Calculations with PBE in VASP were used to find the pressure giving TiSiO4 (R-3m) a lattice parameter c of 28.566 Å, within 0.020 Å. Runs were possible only at the following settings: 0, 2, 4 and 8 GPa.

At 0 GPa, the first run gave 28.669 Å. The next setting, 2 GPa, was chosen on the side indicated by the fact that pressure usually shortens the lattice parameters, as the value so far was too high. It gave 28.577 Å. This was close enough to 28.566 Å, and the search was closed after two runs.